Question: which biaxial strain in the (0001) plane brings the in-plane stress of LuInPd (P-62m) to 0.776 GPa, within 0.200 GPa? Method: PET-MAD-S 1.6 in UPET 0.3.1. Runs are available only at -2, -1, +1 and +2 %.

At +2 %, the first result is 1.594 GPa.
A value that is too high calls for a change of setting. It is known that more stretching needs more tensile stress. This points to +1 %. With +1 %, the value is 0.727 GPa.
This lies close enough to the target of 0.776 GPa. The search stops after two runs.